AlInP2 (P-4m2): setting the maximum zone-centre phonon frequency without LO shift by means of biaxial strain in the (001) plane

The aim is to find the biaxial strain in the (001) plane at which the maximum zone-centre phonon frequency without LO shift of AlInP2 (P-4m2) reaches 420 cm⁻¹, within 1 cm⁻¹. This is determined by calculations with LDA in the unnamed plane-wave code. The set of admissible settings is restricted to -0.8, 0, +0.8 and +1.6 %.

An initial calculation at +1.6 % yields 411 cm⁻¹. With the first run placed at the limit of the range and its value below the target, the choice of direction is fixed. The workflow proceeds to 0 %, for which the result is 420 cm⁻¹. With 420 cm⁻¹ at 0 %, the target is reached, and no further runs are required.